The task is to find a pressure for NiSi3P4 (I-42m). At that pressure, the minimum optical phonon frequency should be 123.0 cm⁻¹, within 0.6 cm⁻¹. Calculations with PBE in GPAW answer this. The settings at which a calculation may be performed are restricted to 0, 2, 4 and 6 GPa.

The search begins at 2 GPa. There the value is 131.2 cm⁻¹. Too high so far. One point cannot show the trend. The next run is at 4 GPa, and it gives 127.2 cm⁻¹. A straight line through the last two runs reaches the target at about 6.1 GPa. The nearest available setting is 6 GPa. It gives 122.9 cm⁻¹. This result is within the tolerance. In total the search used three runs.